Target: a minimum direct gap of 1.29 eV for WMoSe2S2 (Pm), tolerance 0.01 eV. Variable: biaxial strain in the (001) plane. Calculations: LDA in GPAW 26.7.0. The crystal structures were relaxed beforehand with a different method, PBE+D3(BJ). The set of permitted settings is -4.5, -3, -1.5 and 0 %. Runs outside this set are not possible.

A first calculation at 0 % returns 1.38 eV. Result of the first run, made at an extreme setting: too high. This leaves settings on one side only. -3 % is run next and gives 1.19 eV. A straight line through the last two runs reaches the target at about -1.4 %. The nearest available setting is -1.5 %, which gives 1.29 eV. The result meets the target of 1.29 eV within tolerance. The search ends after three runs.